We calculate the elastic constant C44 of 13 crystals of space group P-43m one by one with PBEsol in VASP 6.6.1 until one reaches 94.3 GPa within 3.0 GPa.

Earlier calculations give the mean nearest-neighbour distance for each candidate, as the table lists.

```
candidate    mean nearest-neighbour distance (Å)
Si3Ge5                                    2.4078
In4AsP3                                   2.5613
GaIn3As4                                  2.5398
AlIn3N4                                   2.0071
Hg4Se3S                                   2.6003
NaAg3I4                                   2.8291
Zr4CoIr3Sb4                               2.6639
NbCu3Se4                                  2.4317
In4BiP3                                   2.6131
Rb4MoS4                                   2.7524
In4SbP3                                   2.5974
Zn4TeSe3                                  2.4763
Mg4HfN4                                   2.1041
```

The choice follows a trend from earlier results for crystals of space group P-43m: where the mean nearest-neighbour distance is larger, the elastic constant C44 is mostly lower.

The search begins with Mg4HfN4. Its elastic constant C44 is 71.8 GPa. The result is too low, so we move to a crystal with a smaller mean nearest-neighbour distance: AlIn3N4, with 2.0071 Å. It gives 95.1 GPa. This is the crystal in question, and the search ends after two runs.